# Determination of the biaxial strain in the (001) plane at which MgSiP2 (I-42d) attains a prescribed minimum direct gap

For MgSiP2 (I-42d), the biaxial strain in the (001) plane is sought at which the minimum direct gap amounts to 1.24 eV, with a tolerance of 0.02 eV. Calculations with PBE in VASP serve to find it. The settings open to calculation are restricted to -1.5, 0, +1.5 and +3 %.

The starting point is 0 %, for which 1.37 eV is found.

This value is too high. Since a single run does not show in which direction to proceed, a second run is made at +1.5 %. It gives 1.25 eV.

This is within the tolerance, and the search ends.